Here we want to know what biaxial strain in the (0001) plane brings the minimum direct gap of Sc2GaInN4 (R3m) to 1.103 eV, within a tolerance of 0.007 eV. Each step is a calculation with PBE using ABINIT. In this tutorial, the only settings we can run are -3, 0, +1.5 and +3 %.

At 0 %, the first run comes out at 1.215 eV.

That is too high. With only one run, we do not yet know which way to go, so a second run is made at +3 %. It gives 1.106 eV.

Here the result matches the target of 1.103 eV within the tolerance, and the search ends.